For AlGa5As6 (P3m1), the biaxial strain in the (0001) plane is varied until the band gap equals 0.57 eV within 0.03 eV. Each run uses PBEsol in VASP 6.6.1. For this search, runs are limited to -2.4, -1.2, 0, +1.2 and +2.4 %.

The search starts at -2.4 %, which gives 0.71 eV. Because the starting setting lies at the edge of the range and its result is too high, the remaining settings all lie on one side. Of these, -1.2 % is run next and yields 0.65 eV. Fitting a straight line to the last two results puts the target near +0.4 %. The run is made at 0 %, the nearest available setting, and gives 0.57 eV. That lies within the tolerance, so no further run is needed. Total: three runs.

The table that follows summarizes every run, in the order in which it was made.

```
strain (%)  band gap (eV)
-2.4                 0.71
-1.2                 0.65
0                    0.57
```